Finding the biaxial strain in the (0001) plane that gives SiC (P-6m2) a chosen minimum direct gap

Here we look for the biaxial strain in the (0001) plane at which the minimum direct gap of SiC (P-6m2) equals 1.89 eV, within 0.01 eV, based on LDA (VWN) calculations in FLEUR MaX-R8.1. All calculations start from structures that had already been relaxed with rev-vdW-DF2. Runs are available only at the following settings: -1.5, -1, -0.5 and 0 %.

A first run at 0 % yields 1.79 eV. A first run at the edge of the range gave too low a value. There is nothing further out to try, so the search moves inward to -0.5 %, which yields 1.83 eV.

The direction was right, but the step was too small. At -1 %, further along, the result is 1.88 eV. The result lies within the tolerance, and the search is finished.